Sc2TiAgN4 (P-6m2): setting the density by biaxial strain in the (0001) plane

This brief seeks the biaxial strain in the (0001) plane that brings the density of Sc2TiAgN4 (P-6m2) to 4.80 g/cm³ within 0.01 g/cm³, using PBE in VASP. Runs can be performed only at -1.5, -1, -0.5 and 0 %.

First run: 4.74 g/cm³ at 0 %. So far the value is too low. It is known that stretching a crystal usually lowers its density. Accordingly, -0.5 % is tried next and gives 4.77 g/cm³. The straight line through the two most recent runs meets the target at about -1.00 %. At -1 %, the nearest setting, the result is 4.80 g/cm³. That meets the target of 4.80 g/cm³ within the tolerance, and the search stops after three runs.